Target: a mean nearest-neighbour distance of 2.79 Å for CaLiAlAg (F-43m), within 0.01 Å, set by pressure. Runs use PBEsol in GPAW. Calculations are available only at 0, 2.5, 5, 7.5 and 10 GPa.

At 0 GPa, the first result is 2.93 Å. With the value too high and given that pressure usually brings the atoms closer together, the next run uses 5 GPa. It gives 2.84 Å. The last two runs, joined by a straight line, reach the target at about 7.8 GPa. The run at 7.5 GPa, the nearest setting, yields 2.81 Å. A straight line through the last two runs reaches the target at about 9.2 GPa. The nearest available setting, 10 GPa, gives 2.78 Å. The target 2.79 Å is met within the tolerance, which ends the search after four runs.

All runs described above, in order of execution:

| pressure (GPa) | mean nearest-neighbour distance (Å) |
|---|---|
| 0 | 2.93 |
| 5 | 2.84 |
| 7.5 | 2.81 |
| 10 | 2.78 |